Finding the share of Ni replaced by Pt at which Ni6Si5Ge (Pm) attains a target density of states near the Fermi level

This section determines the share of Ni replaced by Pt at which Ni6Si5Ge (Pm) has a density of states near the Fermi level of 0.272 states/eV per atom, to within 0.007 states/eV per atom, using PBE calculations in the unnamed code. I could run the calculations only at the following settings: 0, 33.3, 66.7, 83.3 and 100 %.

At 66.7 %, the first calculation yielded 0.255 states/eV per atom. The result lay below the target, and with only one run the direction was unclear. A run at 83.3 % gave 0.234 states/eV per atom.

The change went the wrong way. A run at 33.3 %, in the opposite direction, gave 0.288 states/eV per atom. This search found no suitable setting. For the neighbouring settings 33.3 % and 66.7 %, the results lie on either side of 0.272 states/eV per atom, each outside the tolerance. I take 33.3 %, at 0.288 states/eV per atom, as the closest, and linear interpolation suggests about 49 %.